Calculations with PBEsol+D4 in GPAW were run on one candidate at a time to find which of 11 crystals of two elements had a density of 12.3 g/cm³, within 0.3 g/cm³.

The table below gives the known mean atomic mass of each candidate.

```
candidate,structure,mean atomic mass (u)
SnSe,rock salt,99
Cu3Pd,Cu3Au type,74
HfN,zinc blende,96
CaCl2,rutile,37
Nb3In,Pm-3n,98
KI,rock salt,83
AlNi3,Fm-3m,51
CoPd3,Cu3Au type,95
CuO,WC type,40
ZrS2,CdI2 type,52
TiAu,P4/nmm,122
```

Candidates were picked using a trend seen in earlier results for crystals of two elements, where those with a higher mean atomic mass mostly showed a higher density. KI was calculated first and gave 3.3 g/cm³. Since the last result fell short of the target, TiAu was tried next, as its mean atomic mass of 122 u was higher. It gave 12.5 g/cm³. This crystal met the tolerance, and the search ended with it. In total, two runs were made.